# Finding the biaxial strain in the (0001) plane that sets the mean nearest-neighbour distance of CaPb2I6 (P3m1)

We wish to know the biaxial strain in the (0001) plane at which the mean nearest-neighbour distance of CaPb2I6 (P3m1) comes to 3.194 Å, give or take 0.001 Å. Calculations with PBE+D3(BJ), carried out in Quantum ESPRESSO, will settle the question. Runs are available at -0.75, 0, +0.75 and +1.5 % only, so the answer must be sought among these settings.

Starting at 0 %, the result is 3.199 Å.

As the current value is too high and stretching a crystal usually moves its atoms apart, the search moves to -0.75 %. This gives 3.194 Å.

The value is now close enough to 3.194 Å, and no further runs are needed.